We seek, among 12 crystals of space group R-3m, a crystal whose effective electron mass equals 0.261 mₑ to within 0.020 mₑ, calculating the effective electron mass of each candidate in turn with VASP using r2SCAN. The table below lists the band gap of each candidate, taken from earlier calculations.

| candidate | band gap (eV) |
|---|---|
| Rb4HgP2 | 1.1 |
| LiSbSe2 | 0.9 |
| Y4Hf3SnO14 | 4.2 |
| Mg6ZnO7 | 4.3 |
| Mg2NCl | 3.1 |
| Sc5Al3N8 | 0.8 |
| MgHgS2 | 1.9 |
| ScAlIn2N4 | 2.2 |
| NaAuBr2 | 1.3 |
| YCuO2 | 3.0 |
| GaIn3Cd2O8 | 1.6 |
| SnCO4 | 2.4 |

Earlier results for crystals of space group R-3m show that those with a larger band gap mostly have a larger effective electron mass, and this trend guided the choice of candidates.

Beginning with LiSbSe2, one obtains an effective electron mass of 0.204 mₑ.

The value lies below the target, which points to a candidate whose band gap is larger. For NaAuBr2, with 1.3 eV, the result is 0.273 mₑ.

The crystal thus satisfies the requirement, and the search concluded after two runs.